In this exercise, the change in volume per atom of 17 bismuth-doped crystals is calculated one at a time with MACE-MPA-0+D3(BJ) in MACE until one comes within 0.200 % of −1.802 %. The table below lists the distance to the site's neighbours of every candidate, taken from earlier calculations.

```
candidate  crystal structure                                                                 defect  mean distance to neighbours (Å)
SiGe5N8                   Pm                                             Bi-doped, cell of 28 atoms                             2.11
MgCdTe2                 P3m1                                             Bi-doped, cell of 36 atoms                             3.07
HfCdB2O6                 R-3                                             Bi-doped, cell of 40 atoms                             2.38
BaZr2SnO6               Pmm2                                             Bi-doped, cell of 40 atoms                             2.30
Mo4Se3S5                P3m1                                             Bi-doped, cell of 36 atoms                             2.83
PbI2               CdI2 type  Bi-doped, −0.75% biaxial strain in the (0001) plane, cell of 27 atoms                             3.11
Rb2NiTe2                Immm                                             Bi-doped, cell of 35 atoms                             2.62
Si3Ge3N8                  R3                                             Bi-doped, cell of 28 atoms                             2.18
GaInTeSe                P3m1                                             Bi-doped, cell of 32 atoms                             2.87
In4Te2SeS               P3m1                                             Bi-doped, cell of 32 atoms                             2.88
Si3N4                   P31c                                             Bi-doped, cell of 28 atoms                             2.13
HfPtSnSe6               P3m1                                             Bi-doped, cell of 36 atoms                             2.84
InSe                P6_3/mmc                                             Bi-doped, cell of 32 atoms                             2.87
MgZnCl4                 C2/m    Bi-doped, +1.6% biaxial strain in the (100) plane, cell of 36 atoms                             2.71
Li2TiF6             P4_2/mnm                                             Bi-doped, cell of 36 atoms                             2.19
TiSn3Se8               P-3m1                                             Bi-doped, cell of 36 atoms                             2.86
ZrTiPb2O6               P4mm                                             Bi-doped, cell of 40 atoms                             2.30
```

To pick the next candidate, we use a trend seen in earlier results for bismuth-doped crystals: a larger distance to the site's neighbours mostly comes with a smaller change in volume per atom.

1. As a first candidate, Bi-doped BaZr2SnO6 gives 0.312 %.
2. Since the result is too high, we pick a crystal with a larger distance to the site's neighbours, namely Bi-doped Rb2NiTe2 (2.62 Å), and get 0.301 %.
3. That is too high, so the next candidate should have a larger distance to the site's neighbours: Bi-doped In4Te2SeS, with 2.88 Å. It gives 0.659 %.
4. The result for Bi-doped In4Te2SeS moved away from the target, against the rule of thumb, so distance to the site's neighbours is not all that counts. The search goes on. With the value above the target, Bi-doped PbI2 is chosen for its larger distance to the site's neighbours of 3.11 Å. It yields −1.899 %.

That is within the tolerance, so this crystal is the answer, found after four runs.